To find a formation energy of −0.50 eV/atom within 0.04 eV/atom among 11 crystals that contain silicon, we calculated the candidates one at a time with vdW-DF3-opt2 in Quantum ESPRESSO 7.5.

The volume per atom of every candidate is already known from earlier calculations:

```
candidate       structure  volume per atom (Å³)
ZrTa2MoSi2           Fmm2                 16.30
ZrMoSi               Fmmm                 16.30
HfSi5N8               I-4                 10.61
ZnSiSbAs       I2_12_12_1                 24.64
ZrSi5N8               I-4                 10.64
Mg2SiGeAs4            I-4                 24.45
Si5GeN8               I-4                  9.99
PtIrSi       half-Heusler                 15.05
HfSiC2             Pmc2_1                 12.73
GaInCdSiAs4           I-4                 25.14
WSiC2              Pmc2_1                 11.14
```

For crystals that contain silicon, earlier results point to a rule: a larger volume per atom usually means a higher formation energy. That guides the choice of candidates. First up is Si5GeN8. Its formation energy comes out at −0.99 eV/atom. The result is below the target, so the next candidate should have a larger volume per atom. ZrTa2MoSi2, with 16.30 Å³, comes out at −0.51 eV/atom. That fits, so the search stops with this crystal.